The task is to determine the pressure that brings the lattice parameter a of HfSn3O6 (P4/mmm) to 4.0695 Å, allowing a deviation of 0.0020 Å. Each run is a revTPSS calculation in VASP 6.6.1. Consider only 0, 2, 4 and 6 GPa, since runs at any other setting are not possible here.

The run at 0 GPa returns 4.1002 Å. The current result is too high. It is known that pressure usually shortens the lattice parameters. The search therefore moves to 2 GPa, which gives 4.0846 Å.

A straight line through the last two runs reaches the target at about 3.9 GPa. The nearest available setting is 4 GPa, which gives 4.0698 Å. The tolerance is satisfied, and the search is complete.